Finding the strain along [1-100] under uniaxial stress that gives NbN (NiAs type) a chosen transverse strain

The question now is at which strain along [1-100] under uniaxial stress the transverse strain of NbN (NiAs type) reaches -0.36 %, to within 0.03 %. I answer it with HSE06 calculations in the unnamed plane-wave code. For this question I work with the settings -1.5, -0.75, +0.75 and +1.5 % only, because those are the ones at which a run can be done.

At -0.75 % I obtain 0.18 %. The value so far is too high. Since a crystal that is stretched in one direction usually shrinks across it, I move to +0.75 %, which gives -0.17 %. If the value changed linearly, the target would be reached at about +1.56 %. The closest available setting is +1.5 %. It gives -0.34 %. This is near enough to -0.36 %, and the search is finished.